**Finding a target substitution energy among point defects in crystals that contain lithium**

Among 9 point defects in crystals that contain lithium, the question is which has a substitution energy of -1.49 eV, within 0.09 eV. To answer it, candidates are calculated in turn with MACE-MPA-0 in MACE.

The following table collects the distance to the site's neighbours of the candidates from earlier calculations.

```
candidate       crystal structure                      defect  mean distance to neighbours (Å)
Li4Mg3Cd                     R-3m  Zn-doped, cell of 32 atoms                             2.84
NaLi6Sc                      R-3m  Ga-doped, cell of 32 atoms                             2.89
Li2AlPd                     F-43m  Hg-doped, cell of 32 atoms                             2.75
Li2Fe2AsP                    P4mm  Se-doped, cell of 24 atoms                             2.37
LiFeAs                     P4/nmm  Sn-doped, cell of 24 atoms                             2.57
Ba3Na2SrLi2H12              P-4m2  Mg-doped, cell of 40 atoms                             1.91
LiCo2                    P6_3/mmc  Fe-doped, cell of 36 atoms                             2.38
Li                            hcp  Ag-doped, cell of 72 atoms                             2.94
Li4NF                      I4_1/a   C-doped, cell of 48 atoms                             2.16
```

Within point defects in crystals that contain lithium, the substitution energy has mostly been lower where the distance to the site's neighbours is larger, according to earlier results. This rule, limited to point defects in crystals that contain lithium, steers the choice of candidates. The search starts with Fe-doped LiCo2, which gives 0.09 eV. Since the result lies above the target, we turn to a crystal with a larger distance to the site's neighbours. This is Ga-doped NaLi6Sc, at 2.89 Å, and it gives -1.50 eV. That is within the tolerance of the target, and this crystal is the one we wanted.